## Finding the pressure that gives SiC (wurtzite) a chosen lattice parameter a

Using VASP 6.6.1 with r2SCAN, we search for the pressure at which SiC (wurtzite) reaches a lattice parameter a of 3.049 Å, within 0.001 Å. Calculations are available only at the following settings: 0, 2, 4 and 6 GPa.

A first run at 4 GPa yields 3.057 Å.

The value so far is too high. Since pressure usually shortens the lattice parameters, the next setting should lie on the side this indicates, so we try 6 GPa. It gives 3.049 Å.

With 3.049 Å at 6 GPa, the target of 3.049 Å is reached, after two runs in all.